Among 14 crystals that contain aluminium, one with a density of states near the Fermi level of 0.54 states/eV per atom, within 0.02 states/eV per atom, is sought. Candidates are calculated one at a time with optB88-vdW in SIESTA 5.4.2. Structural relaxation had been carried out separately, with r2SCAN.

Already known for each candidate is the mean atomic mass, listed as follows.

```
candidate  structure  mean atomic mass (u)
Al2AsN            Cm                 35.72
Nb2AlN      P6_3/mmc                 56.70
Sc2TiAlO6     P4/mmm                 26.08
TaAlCu          Imma                 90.49
Al3InSbN3         Pm                 44.94
Al5Cd3          P2/m                 59.02
AlNi            R-3m                 42.84
AlAg8         I4/mmm                 98.88
Al5GeSn2        P3m1                 55.62
Al3NiRh2       P-3m1                 57.58
AlB2          P6/mmm                 16.20
TaAlCu2       P4/mmm                 83.76
Al2Ga2PN3         Cm                 33.30
AlWMo           I4mm                102.26
```

Earlier results for crystals that contain aluminium show that those with a higher mean atomic mass mostly have a higher density of states near the Fermi level. The choice of candidate follows this rule. The calculation for Al5Cd3, taken first, yields 0.37 states/eV per atom. Since the result is too low, TaAlCu is taken next, with its higher mean atomic mass of 90.49 u. It gives 0.53 states/eV per atom. This crystal is therefore the one sought, found after two runs.